For TiO2 (P4_2/mnm), which biaxial strain in the (001) plane brings the density to 4.398 g/cm³, within 0.004 g/cm³? We calculate it with Buckingham, using LAMMPS. Only -0.5, 0, +0.5 and +1 % are possible settings for a run here.

The first calculation is at 0 %, and it gives 4.367 g/cm³. The value so far is too low. Since stretching a crystal usually lowers its density, the next setting to try is -0.5 %, and it gives 4.396 g/cm³. This is close enough to 4.398 g/cm³, within the tolerance. The search ends after two runs.